The aim is to find the biaxial strain in the (001) plane that brings the density of TiNbSi4 (Pmma) to 4.934 g/cm³ within 0.020 g/cm³, using r2SCAN calculations performed in GPAW. The available runs are restricted to the settings -4.5, -3, -1.5 and 0 %.

The first run, at -3 %, gives 4.985 g/cm³. It is known that stretching a crystal usually lowers its density. With the present value too high, the appropriate next setting is 0 %, and it gives 4.800 g/cm³. A linear estimate from the last two runs places the target near -2.2 %. The closest setting available, -1.5 %, yields 4.894 g/cm³. No setting meets the tolerance. The target of 4.934 g/cm³ lies between the results for the neighbouring settings -3 % and -1.5 %, but neither is close enough. The nearer of the two is -1.5 %, with 4.894 g/cm³. Linear interpolation between the two results reaches the target at about -2.2 %.